Which of the crystals of three elements has the wanted band gap

Among 11 crystals of three elements, one is wanted with a band gap of 0.705 eV, give or take 0.090 eV. The band gap comes from LDA calculations in FLEUR MaX-R8.1, run for one candidate at a time. All calculations start from structures that had already been relaxed with HSE06. The table below gives the known mean atomic mass for each candidate.

| candidate | structure | mean atomic mass (u) |
|---|---|---|
| BaHfN2 | P4/nmm | 86.0 |
| AgGaS2 | P3m1 | 60.4 |
| TiZnO3 | R3c | 32.2 |
| HfPbN2 | P4/nmm | 103.4 |
| ZnGeO3 | R3c | 37.2 |
| LaGaO3 | R-3c | 51.3 |
| GeSnC2 | P-4m2 | 53.8 |
| HfTiO4 | I4_1md | 48.4 |
| GaAlSb2 | P3m1 | 85.1 |
| SrSnO3 | cubic perovskite | 50.9 |
| MgCd3S4 | P-43m | 61.2 |

Among crystals of three elements, a higher mean atomic mass has mostly gone with a smaller band gap in earlier results. That is a useful guide for picking the next candidate.

The first candidate is SrSnO3, and its band gap comes out as 1.284 eV. To bring the value down, a crystal with a higher mean atomic mass is needed. AgGaS2, with a mean atomic mass of 60.4 u, gives 0.667 eV. The result falls within the tolerance, so this crystal is the answer and no more candidates need checking.